The aim here is to find the biaxial strain in the (0001) plane at which the mean nearest-neighbour distance of TiTe2 (CdI2 type) reaches 2.7506 Å within 0.0010 Å, using PBE+D3(BJ) calculations in VASP. Runs are available at 0, +1, +2 and +3 % and at no other settings, which means the setting in question can only be one of these.

A first calculation at 0 % yields 2.7476 Å. It is known that stretching a crystal usually moves its atoms apart. With the current value too low, this pointed the search toward +1 %, and the run there gave 2.7543 Å. Although 2.7506 Å falls between the results of the adjacent settings 0 % and +1 %, neither lies within the tolerance, so the search ends without a match. The best available setting is 0 %, giving 2.7476 Å, and interpolating linearly between the two results gives about +0.4 %.